At which strain along [0001] under uniaxial stress does the volume per atom of GaInSbP (R3m) reach 27.598 Å³, within 0.030 Å³? Calculations with revPBE+D3 in GPAW 26.7.0 answer this. The available settings are -1.6, -0.8, 0, +0.8 and +1.6 %, and no other values can be run.

We start at 0 %. The result is 27.478 Å³. The value so far is too low. Since stretching a crystal usually gives it more volume, the next setting to try is +1.6 %, which gives 27.748 Å³. A linear estimate based on the last two runs gives about +0.71 %. Running at the nearest setting, +0.8 %, yields 27.612 Å³. The search is therefore complete after three runs, with the result within the tolerance.